At what biaxial strain in the (10-10) plane does the volume per atom of K2PdC2 (P-3m1) reach 23.387 Å³, to within 0.030 Å³? Calculations with r2SCAN in GPAW answer the question. Any answer has to come from a short list, since runs are available at -2.25, -1.5, -0.75 and 0 % and nowhere in between.

At -0.75 %, the starting point, the result is 23.554 Å³. So far the value is too high. Since stretching a crystal usually gives it more volume, the next setting to try is -2.25 %, which gives 23.261 Å³. On a straight line through the last two points, the target falls at about -1.60 %. The closest setting we can use is -1.5 %, and it yields 23.372 Å³. That is within the tolerance, so the search stops here.

The table that follows brings together every run mentioned so far, in the order in which it was made.

```json
[
  {"strain (%)": -0.75, "volume per atom (Å³)": 23.554},
  {"strain (%)": -2.25, "volume per atom (Å³)": 23.261},
  {"strain (%)": -1.5, "volume per atom (Å³)": 23.372}
]
```